For ScRh (CsCl type), the question is which share of Rh replaced by Ru gives a volume per atom of 15.448 Å³ within 0.020 Å³. It is answered with LDA calculations, run in GPAW. Runs are possible at 0, 33.3, 66.7 and 100 %, and not at any setting in between.

At 100 %, the first run yields 15.366 Å³. The search began at the edge of the available settings, where the result came out too low. This leaves one direction open, and the run with 33.3 % gives 15.568 Å³.

A linear estimate from the last two results places the target near 73 %, so the next run is at 66.7 %, the closest setting. It gives 15.453 Å³. This meets the target of 15.448 Å³ within the tolerance, and no further runs are needed.